We want the minimum direct gap of Mg3GeO4 (Cm) to be 2.584 eV, within 0.020 eV, and vary the biaxial strain in the (010) plane to get there. The calculations use LDA in CP2K. These values rest on structures relaxed earlier with rev-vdW-DF2. Possible runs are restricted to the settings -3, -1.5, 0, +1.5 and +3 %.

At 0 % the result is 2.394 eV. The value is below the target. With a single point the direction is not yet known, so we try -1.5 % next and get 2.490 eV. The linear estimate from the last two runs is about -3.0 %. The nearest setting that can be used is -3 %. It gives 2.594 eV. With this, the target 2.584 eV is met within the tolerance. The search is complete.